# Dependence of the band gap of MoTeS (single layer) on share of Mo replaced by W

The question addressed is at which share of Mo replaced by W the band gap of MoTeS (single layer) comes to 1.094 eV, within 0.003 eV. It is answered with r2SCAN calculations in VASP. The crystal structures had been relaxed beforehand with PBE. Only the settings 0, 33.3, 66.7 and 100 % are available for runs.

The initial calculation is performed at 100 % and yields 1.304 eV. The first run was made at one end of the available settings, and its value was too high. Only settings on one side remain, so 33.3 % was run next. It gave 1.095 eV. The tolerance is met, and the search is concluded after two runs.